The task is to find the biaxial strain in the (0001) plane that brings the volume per atom of AlB2PN2 (P3m1) to 9.42 Å³, within 0.03 Å³. Each run is a MACE-MPA-0 calculation in MACE. Runs are available only at -3, -2, -1 and 0 %.

The search starts at -1 %, which gives 9.50 Å³. At this point the value is too high. A known fact helps here: stretching a crystal usually gives it more volume. It points the search toward -3 %. The value for -3 % is 9.23 Å³. A straight line through the last two runs reaches the target at about -1.6 %. The nearest available setting is -2 %. It gives 9.36 Å³. Consider the neighbours -2 % and -1 %. One result lies below 9.42 Å³, the other above. Both lie outside the tolerance. The closer of the two is -2 %, at 9.36 Å³. Drawing a straight line between them gives about -1.6 % for the target.